To find the biaxial strain in the (001) plane at which HfTiO4 (I4_1md) has an effective hole mass of 2.38 mₑ (within 0.06 mₑ), I did a series of PBEsol runs with VASP 6.6.1. Bear in mind that the only settings available for runs are 0, +0.75, +1.5 and +2.25 %.

To begin with I did a run at +2.25 % and got 3.37 mₑ. The first run used a setting at one end of the range, and its result was too high. That leaves only the settings on one side, so I tried +0.75 % next, which gave 2.41 mₑ. That falls within the tolerance, so no further runs were needed.